Here I determine, with r2SCAN calculations in the unnamed code, the biaxial strain in the (010) plane at which SnO2 (C222_1) has a volume per atom of 23.07 Å³ within 0.04 Å³. I can give results for -1.5, -0.75, 0, +0.75 and +1.5 % only, since these are the settings at which runs are possible.

Starting at 0 %, I get 22.74 Å³. The last result was too low. Since stretching a crystal usually gives it more volume, the target lies toward +0.75 %, and that run gave 22.96 Å³.

The direction was right, the step too small. At +1.5 %, further on, I get 23.14 Å³. Between +0.75 % and +1.5 % there is no further setting to try, and the target of 23.07 Å³ lies between their results. Neither result is within the tolerance, so I report the closer one, +1.5 %, with 23.14 Å³. Linear interpolation suggests the target would be reached at about +1.21 %.